Which of the crystals that contain tin has the wanted formation energy

Which of these 16 crystals that contain tin has a formation energy of -1.5850 eV/atom, within 0.1000 eV/atom? To find out, we calculate the formation energy candidate by candidate, with r2SCAN+rVV10 in the unnamed plane-wave code. We already know the mean atomic mass of each crystal, and the table gives these values.

| candidate | mean atomic mass (u) |
|---|---|
| Si3GeSn4O16 (Immm) | 37.0 |
| Zr2SnPbO6 (Pmm2) | 60.4 |
| CdSnTe2 (P4mm) | 121.6 |
| CaSnO3 (R-3) | 41.4 |
| SnSO4 (Pnma) | 35.8 |
| ZnSnS2 (Pm) | 62.1 |
| TaInSn2O6 (P4/mmm) | 62.9 |
| SnPbTeSe2 (R3m) | 122.3 |
| Ge2SnPbF8 (P1) | 51.9 |
| NbSn3S8 (P-3m1) | 58.8 |
| MoSnTe4 (P3m1) | 120.8 |
| PtSnSe4 (P-3m1) | 104.9 |
| Re2Sn2Te7Se (P3m1) | 131.8 |
| CuSnSb (Pmn2_1) | 101.3 |
| WSnS4 (P3m1) | 71.8 |
| SnC (WC type) | 65.4 |

In earlier results for crystals that contain tin, crystals whose mean atomic mass is higher mostly have a formation energy that is higher. This gives us a reasonable order in which to try the candidates. Our starting candidate is NbSn3S8. Its formation energy turns out to be -0.7003 eV/atom. Since the value is too high, the next candidate should have a lower mean atomic mass. We take SnSO4, with 35.8 u, which gives -1.5358 eV/atom. Since this falls within the tolerance, this crystal is the answer, found after two runs.